## Dependence of the volume per atom of KLaTi2O6 (Amm2) on the biaxial strain in the (001) plane

This section determines the biaxial strain in the (001) plane that brings the volume per atom of KLaTi2O6 (Amm2) to 12.17 Å³, to within 0.02 Å³, using SevenNet-l3i5 as implemented in SevenNet 0.13.0. Calculations are available only at the settings -3, -2, -1 and 0 %.

At 0 %, the first calculation yields 12.32 Å³. The value so far is too high. Since stretching a crystal usually gives it more volume, the next run used -1 %, which gave 12.18 Å³. That result is within the tolerance, and the search is complete after two runs.